## Target elastic constant C12 within a set of crystals of space group P3m1

Goal: find which of 10 crystals of space group P3m1 has an elastic constant C12 of 109.4 GPa, within 3.0 GPa. Candidates are calculated one at a time with CHGNet 0.3.0 in the chgnet package.

For each candidate, the volume per atom from earlier calculations is listed below.

| candidate | volume per atom (Å³) |
|---|---|
| ZnSiN2 | 10.79 |
| MgZn2O3 | 12.37 |
| Ga3SbAs2 | 25.71 |
| InAlSb2 | 33.16 |
| Si2Ge | 21.46 |
| FeCuSO | 15.20 |
| Cd5CoO6 | 16.25 |
| InAlN2 | 13.27 |
| GaInN2 | 13.81 |
| Ga2BAs3 | 19.91 |

Among crystals of space group P3m1, a larger volume per atom has mostly gone with a lower elastic constant C12 in earlier results, and the choice follows this.

The first calculation, for Si2Ge, gives 51.5 GPa.

This is too low, so next is a crystal with a smaller volume per atom: ZnSiN2, with 10.79 Å³. It gives 143.1 GPa.

Linear estimate from the last two results: volume per atom about 14.72 Å³. Nearest remaining: FeCuSO, with 15.20 Å³, giving 82.8 GPa.

A straight line through the last two results puts the target at a volume per atom of about 13.25 Å³. Of the remaining candidates, InAlN2 comes nearest (13.27 Å³) and gives 117.0 GPa.

A linear estimate from the last two results places the target near a volume per atom of 13.70 Å³. The closest remaining candidate is GaInN2, at 13.81 Å³, which gives 107.7 GPa.

That matches the target of 109.4 GPa, so this crystal is the one sought. The search ends after five runs.